The aim was to find the biaxial strain in the (001) plane at which TaC (rock salt) attained a c-axis Drude plasma energy of 8.462 eV within 0.006 eV. Calculations were performed with r2SCAN in the unnamed plane-wave code. Only the settings -1.6, -0.8, +0.8 and +1.6 % were available for the calculations.

The search began at +1.6 %, which gave 8.378 eV. Since the opening run at an outermost setting fell short of the target, the search continued on the one remaining side, with -0.8 %, which yielded 8.464 eV.

The result was accordingly accepted as matching the target of 8.462 eV, and the search was stopped. Exactly 8.462 eV would be reached at about -0.744 %, as estimated by interpolation between the runs.